The aim is to find the strain along [0001] under uniaxial stress at which the maximum zone-centre phonon frequency without LO shift of SiO2 (P3_221) reaches 1142.20 cm⁻¹, within 0.40 cm⁻¹. Calculations with PBE in VASP are used. Runs can be made at 0, +1, +2 and +3 % and at no other settings.

At 0 %, the first run yields 1137.46 cm⁻¹.
With the value of the first run too low at the extreme setting, the search can proceed in one direction only. It continues with +2 %, giving 1142.29 cm⁻¹.
The result is within tolerance, which ends the search after two runs.
Exactly 1142.20 cm⁻¹ corresponds, by interpolation, to about +1.96 %.